Which of 10 crystals that contain sulfur has a maximum zone-centre phonon frequency without LO shift of 398 cm⁻¹, within 10 cm⁻¹? The maximum zone-centre phonon frequency without LO shift is calculated with PBEsol in VASP, one candidate at a time.

Known beforehand for all candidates is the mean atomic mass, given here:

<table>
<tr><th>candidate</th><th>structure</th><th>mean atomic mass (u)</th></tr>
<tr><td>Mg4CdS5</td><td>R3m</td><td>36.99</td></tr>
<tr><td>Mg2SeS</td><td>P6_3mc</td><td>39.91</td></tr>
<tr><td>Zn5Se4S</td><td>I-4m2</td><td>67.48</td></tr>
<tr><td>ZnHgS2</td><td>P6_3mc</td><td>82.52</td></tr>
<tr><td>SnPb4Se3S2</td><td>R-3m</td><td>124.85</td></tr>
<tr><td>CaSO4</td><td>I4_1/a</td><td>22.69</td></tr>
<tr><td>RbLuS2</td><td>R-3m</td><td>81.14</td></tr>
<tr><td>Ba2ZrS4</td><td>I4/mmm</td><td>70.59</td></tr>
<tr><td>RbLiS</td><td>P4/nmm</td><td>41.49</td></tr>
<tr><td>SiS2</td><td>P3_221</td><td>30.74</td></tr>
</table>

Earlier results for crystals that contain sulfur show that those with a higher mean atomic mass mostly have a lower maximum zone-centre phonon frequency without LO shift. This guides the choice of candidates.

First, CaSO4 is calculated. Result: 1092 cm⁻¹. Too high. A crystal with a higher mean atomic mass is chosen, SnPb4Se3S2 (124.85 u), and gives 221 cm⁻¹. The value is too low. The candidate ZnHgS2 has a lower mean atomic mass, 82.52 u, and its result is 330 cm⁻¹. By a linear estimate, the target corresponds to a mean atomic mass of about 56.11 u. Among the remaining crystals, Zn5Se4S at 67.48 u is closest. It gives 300 cm⁻¹. Contrary to the rule of thumb, Zn5Se4S lies further from the target. Factors other than the mean atomic mass play a part. The search goes on. Since the value is below the target, the search moves to a lower mean atomic mass. RbLiS, at 41.49 u, yields 392 cm⁻¹. The search ends with this crystal.